### Finding a crystal with a given minimum direct gap among crystals that contain chromium

This page records a search among 16 crystals that contain chromium for a minimum direct gap of 0.491 eV, with a tolerance of 0.090 eV. Each candidate is calculated in turn with PBE in CP2K. Before these calculations, all structures had been relaxed using PBEsol.

We already have the mean atomic mass for all the candidates. It is given in the table below.

```
candidate  structure  mean atomic mass (u)
Cr2WSi6         C222                    51
Cr2AgBiO8        I-4                    46
K2CrO4          Cmcm                    28
CrCuSO            Pm                    41
Mg2CrSO8        Amm2                    22
K3NaCr2O8      P-3m1                    27
Mg2CrWO8        Amm2                    34
LaCrO3          R-3c                    48
SrCrO4        P2_1/c                    34
K3Cr2AgO8      P-3m1                    33
CrIn2O6        P-31m                    42
CrAg2O4         Cmcm                    47
Mg2CrMoO8       Amm2                    27
CrIn6O12         R-3                    49
CrGaO3           R32                    34
K3LiCr2O8      P-3m1                    25
```

For crystals that contain chromium, previous results suggest that the minimum direct gap is usually smaller when the mean atomic mass is higher. This steers the search.

1. The first candidate is Mg2CrSO8, and its minimum direct gap comes out as 2.616 eV.
2. Since the value is too high, a crystal with a higher mean atomic mass comes next. That is Cr2AgBiO8, at 46 u, and it yields 1.328 eV.
3. This is above the target, so we move to a crystal with a higher mean atomic mass, namely Cr2WSi6 (51 u), which gives 0.447 eV.

The result meets the target of 0.491 eV, so this is the crystal we wanted.